We want the biaxial strain in the (0001) plane at which the band gap of ScGa2InO6 (R3) reaches 3.057 eV, within 0.006 eV, and we find it with WC calculations in SIESTA 5.4.2. The structures we start from come out of an earlier relaxation with LDA, not with the method used here. Here the calculations cover -1.5, -1, -0.5 and 0 % and no other settings.

We start at 0 % and get 2.969 eV.

Starting at an end of the range, we get a value that is too low. That leaves one direction to search in. -0.5 % comes next and gives 3.022 eV.

Fitting a straight line to the last two results, we land at roughly -0.83 %. The closest setting is -1 %, and there we get 3.055 eV.

This one lands close enough to 3.057 eV, inside the tolerance, and the search ends.